We seek, among 14 crystals of three elements, one whose Debye temperature is 506.4 K within 20.0 K, calculating the Debye temperature of one candidate at a time with MACE-MPA-0 in MACE. The table lists the volume per atom of each candidate as obtained in earlier calculations.

| candidate | volume per atom (Å³) |
|---|---|
| NbRuMo (P3m1) | 15.985 |
| HfTiGe2 (Pmma) | 17.558 |
| SiGe7Sn2 (R3m) | 25.269 |
| CsKI2 (P-3m1) | 53.050 |
| YNi4Cu (Cmmm) | 13.907 |
| VMnSi4 (C2/m) | 12.043 |
| Sc2TeO6 (R-3) | 15.141 |
| NbCr2N3 (Immm) | 9.461 |
| Mg2TaPt3 (P4/mmm) | 16.037 |
| LuNiBi (half-Heusler) | 21.884 |
| Zr3NbO8 (Pmmm) | 11.193 |
| InAg7O4 (C2/m) | 19.020 |
| TiAlIr4 (F-43m) | 16.017 |
| TiSiO4 (F-43m) | 20.874 |

In earlier results for crystals of three elements, the Debye temperature is mostly lower where the volume per atom is larger. This is used to select among the candidates.

First candidate: TiSiO4, with a Debye temperature of 463.5 K. The result falls short of the target. Next: HfTiGe2, whose volume per atom is smaller (17.558 Å³). Result: 236.5 K. With HfTiGe2, the result moved away from the target. The rule of thumb fails here, so volume per atom is not the only factor. The search continues. Since the last result is too low, the next candidate has a smaller volume per atom: NbCr2N3, at 9.461 Å³, giving 506.9 K. The target is 506.4 K, and this crystal meets it. Total: three runs.